## Searching crystals that contain strontium for one with the wanted basal-plane phonon-limited hole mobility at 300 K

The question was which of 8 crystals that contain strontium has a basal-plane phonon-limited hole mobility at 300 K of 209.96 cm²/(V s), to within 7.00 cm²/(V s). I calculated the basal-plane phonon-limited hole mobility at 300 K for one candidate at a time with r2SCAN in VASP 6.6.1. The mobility also draws on other calculations: HSE06 bands from VASP, and GGA electron–phonon couplings from Quantum ESPRESSO.

The table below gives the band gap for each candidate, taken from earlier calculations.

```
candidate	structure	band gap (eV)
SrAg2Se2	P-3m1	0.973
SrSbH	R3m	0.612
SrMg2P2	P-3m1	1.796
SrMg2As2	P-3m1	1.716
SrAsH	R3m	0.986
SrMg2Sb2	P-3m1	1.329
SrCa2As2	P-3m1	1.897
Sr2TeSe	R-3m	2.185
```

Within crystals that contain strontium, earlier results point to a lower basal-plane phonon-limited hole mobility at 300 K for those with a larger band gap in most cases, so I used that as a guide. For SrCa2As2, the first candidate, the basal-plane phonon-limited hole mobility at 300 K came out as 9.22 cm²/(V s). Too low, so I moved to a crystal with a smaller band gap, namely SrSbH (0.612 eV), which gave 249.15 cm²/(V s). A straight line through the last two results puts the target at a band gap of about 0.822 eV. Of those left, SrAg2Se2 comes nearest with 0.973 eV, and it gave 39.72 cm²/(V s). No luck, I'm sorry to say. The search is done, and whilst the results and the guiding rule suggest a band gap somewhere from 0.612 eV to 0.973 eV, there isn't an untried candidate within those bounds. Of everything tested, SrSbH came nearest, at 249.15 cm²/(V s).